# Search over pressure for a target volume per atom in Mn2AsBr (P3m1)

This search aimed to find the pressure that brings the volume per atom of Mn2AsBr (P3m1) to 22.481 Å³, within 0.200 Å³. All runs used rVV10 in the unnamed plane-wave code. Only the settings 0, 1, 2, 3 and 4 GPa were available for the runs.

At 0 GPa, the first calculation gave 23.512 Å³.

Because pressure lowers the volume per atom and the last result was too high, the next setting followed directly: 1 GPa. Its run gave 22.554 Å³.

The value was within the tolerance, so we stopped after two runs.